In2AsP (P3m1): adjusting the share of In replaced by Ga to match a given lattice parameter a

Let us find the share of In replaced by Ga at which In2AsP (P3m1) reaches a lattice parameter a of 4.151 Å, to within 0.030 Å. We try settings one at a time, calculating each with UPET 0.3.1 at the PET-OMat-S level. For this exercise, a calculation can be done at 0, 16.7, 66.7, 83.3 and 100 %, but not in between or beyond these values.

Our first try is at 0 %, and it comes out at 4.289 Å. We began at one end of the range and got a value above the target. The search can only continue in one direction now. Trying 66.7 % gives 4.074 Å.

The results at 0 % and 66.7 % lie on either side of the target. A run at 16.7 %, between them, gives 4.232 Å. The search ends without a match. The target of 4.151 Å falls between 16.7 % and 66.7 %, two neighbouring settings, and neither is close enough. The better of them is 66.7 %, at 4.074 Å. A straight line between their results crosses the target at about 42 %.